The maximum zone-centre phonon frequency without LO shift of Sb2Te3 (R-3m) as a function of biaxial strain in the (0001) plane

The study seeks the biaxial strain in the (0001) plane at which Sb2Te3 (R-3m) has a maximum zone-centre phonon frequency without LO shift of 161.10 cm⁻¹, within 0.60 cm⁻¹. We run PBE+D3(BJ) in VASP to find it. Runs are available at -1, 0, +1 and +2 % and at no other setting.

A first calculation at 0 % gives 168.53 cm⁻¹. Too high so far. Lacking a direction from a single run, we calculate at -1 % and obtain 172.26 cm⁻¹. The last two runs define a straight line that hits the target at about +2.0 %. We calculate at the nearest available setting, +2 %, which gives 161.03 cm⁻¹. With this the search reaches 161.10 cm⁻¹ within the tolerance and stops.